At what pressure does Na9Ga4 (Cmcm) arrive at a lattice parameter a of 5.222 Å, give or take 0.010 Å? The search below answers this with r2SCAN calculations in the unnamed code. Because runs can only be performed at 0, 1, 2 and 3 GPa, the question comes down to choosing among these settings.

The first run, at 1 GPa, gives 5.251 Å. So far the result is too high. Physics offers a guide here: pressure usually shortens the lattice parameters. Following that hint, the next run uses 3 GPa and yields 5.119 Å. With the target caught between 1 GPa and 3 GPa, a run at 2 GPa is the natural next step. It yields 5.179 Å. In the end no setting hits the mark. The neighbouring settings 1 GPa and 2 GPa give results that bracket the target of 5.222 Å, yet neither falls within the tolerance. The closer of the two is 1 GPa, at 5.251 Å, and a straight line between the two results would reach the target at roughly 1.4 GPa.